**Worked exercise: setting the lattice parameter a of ZrGe3O8 (P2/m) through the share of Ge replaced by Si**

Using PBE in CP2K, we searched for the share of Ge replaced by Si at which the lattice parameter a of ZrGe3O8 (P2/m) equalled 4.465 Å within 0.010 Å. Runs could be carried out only at 0, 33.3, 66.7 and 100 %, so the search was restricted to these settings.

We began at 0 % and obtained 4.597 Å. With the first run at the end of the available range and its result too high, every remaining candidate lay on one side. We took 33.3 % next and obtained 4.507 Å.

That step moved in the right direction but fell short, so we went on to 66.7 % and obtained 4.465 Å. This fell within the tolerance, so the search was complete after three runs.